Films with (110) faces screened by electron affinity

The task: among 11 films with (110) faces, find one whose electron affinity is 3.700 eV, within 0.100 eV. We run PBE in VASP for one crystal at a time.

Here is the band gap of each candidate, as found in earlier calculations.

| candidate | crystal structure | film | band gap (eV) |
|---|---|---|---|
| YPbPSe(110) | P4/mmm | 8.9 Å | 0.2 |
| Li2O(110) | antifluorite | 13.1 Å | 3.4 |
| Pb6SeS5(110) | P2/m | 3.7 Å | 0.7 |
| ZrHfO4(110) | I4_1/a | 3.6 Å | 3.7 |
| KCl(110) | CsCl type | 13.6 Å | 4.2 |
| SnC(110) | zinc blende | 5.4 Å, H-capped | 2.4 |
| MgZnTe2(110) | Pmc2_1 | 11.6 Å | 2.0 |
| ScN(110) | rock salt | 9.6 Å | 0.5 |
| ZnSiP2(110) | I-42d | 17.2 Å | 0.9 |
| CdS(110) | zinc blende | 8.3 Å | 1.7 |
| AlCuS2(110) | I-42d | 3.8 Å | 2.6 |

Among films with (110) faces, a larger band gap mostly goes with a smaller electron affinity, according to earlier results. That helps us pick the next candidate. First up is SnC(110), with an electron affinity of 2.360 eV. Too low. The next candidate should have a smaller band gap. We choose Pb6SeS5(110), whose band gap is 0.7 eV, and get 3.645 eV. It meets the target within the tolerance. We have found our crystal.